## Looking through films with (11-20) faces for the right electron affinity

We have 11 films with (11-20) faces and want one whose electron affinity is 2.721 eV, give or take 0.070 eV. The electron affinity is calculated with VASP at the HSE06 level, one crystal at a time. These calculations start from crystal structures that had been relaxed with another method, namely PBEsol. Here is the band gap of each candidate, as found in earlier calculations.

| candidate | crystal structure | film | band gap (eV) |
|---|---|---|---|
| In3SbP2(11-20) | P3m1 | 4.3 Å | 2.223 |
| BaNiO3(11-20) | P6_3mc | 5.6 Å | 3.038 |
| GaBP2(11-20) | P3m1 | 3.5 Å | 1.990 |
| In3As2P(11-20) | P3m1 | 4.3 Å | 2.256 |
| Mg2AsCl(11-20) | R3m | 10.9 Å | 1.444 |
| ZnCd2Te3(11-20) | P3m1 | 9.0 Å | 2.389 |
| NaS(11-20) | P6_3/mmc | 6.7 Å | 2.440 |
| Al2PN(11-20) | R3m | 5.2 Å | 1.662 |
| SnC(11-20) | wurtzite | 5.3 Å, H-capped | 3.924 |
| Ge(11-20) | P6_3/mmc | 6.0 Å, H-capped | 2.661 |
| ZnCdTe2(11-20) | P3m1 | 8.8 Å | 2.684 |

We can use earlier results for films with (11-20) faces here: those with a larger band gap mostly have a smaller electron affinity, so this guides the choice.

We start with Mg2AsCl(11-20), whose electron affinity comes out as 3.472 eV. That is too high, so we pick a crystal with a larger band gap: In3As2P(11-20), whose band gap is 2.256 eV. It gives 3.302 eV. We are above the target, so we go to Ge(11-20), whose band gap is larger at 2.661 eV. This gives 2.742 eV. This lies within the tolerance, so we have found our crystal after three runs.